Which of 9 crystals that contain yttrium has a band gap of 5.2 eV, within 0.2 eV? The band gap is calculated for one candidate at a time with r2SCAN in the unnamed plane-wave code. The calculations start from structures that were relaxed earlier with PBE+D3(BJ). The mean atomic mass of each candidate is already known and is listed below.

```
candidate  structure  mean atomic mass (u)
YNbTe2Se2      P-6m2                 99.16
YAuS2           P3m1                 87.50
YPbPI2         P-6m2                116.18
YCuCl4          P2/m                 49.04
LuYCl6            C2                 59.57
YVTe2Se2       P-6m2                 92.17
KYI2F2           R3m                 69.97
YTaTe2Se2      P-6m2                113.83
YCl3            C2/m                 48.81
```

Among crystals that contain yttrium, a higher mean atomic mass has mostly gone with a smaller band gap in earlier results. This trend guides the choice of candidates.

1. The first crystal to be calculated is YCuCl4, and the result is 1.5 eV.
2. The result is below the target. The search therefore moves to a crystal with a lower mean atomic mass, YCl3 (48.81 u), which gives 5.1 eV.

This value matches 5.2 eV within the tolerance, so this crystal is the one that was looked for.